Crystals that contain germanium: selection by elastic constant C33

This search looks for a crystal among 11 crystals that contain germanium whose elastic constant C33 comes to 178.20 GPa, to within 20.00 GPa. Each is calculated in turn with HSE06 in the unnamed code.

Formation energy of the candidates, from earlier calculations:

| candidate | structure | formation energy (eV/atom) |
|---|---|---|
| Ir3Ge | I4/mcm | −0.217 |
| Ca6SiGeO2 | P4/mmm | −1.553 |
| Ru3Ge | P6_3/mmc | 0.099 |
| TaNbGe | I4/mmm | −0.423 |
| ZrNiGe2 | P4/nmm | −0.619 |
| BaAuSi2Ge | I4mm | −0.371 |
| CoGe2 | I4/mcm | 0.103 |
| CdGeSe2 | P4/mmm | −0.380 |
| RuMoGe | P-6m2 | −0.194 |
| AlCo2Ge2 | P-3m1 | −0.097 |
| SrCuPdGe2 | I-4m2 | −0.574 |

Guide for the selection: in earlier results for crystals that contain germanium, formation energies and elastic constants C33 mostly rise together.

Starting point Ca6SiGeO2, result 136.77 GPa. This lies below the target. A crystal with a higher formation energy is tried next: ZrNiGe2, at −0.619 eV/atom. The result is 186.93 GPa. This crystal meets the target within tolerance. The search stops here.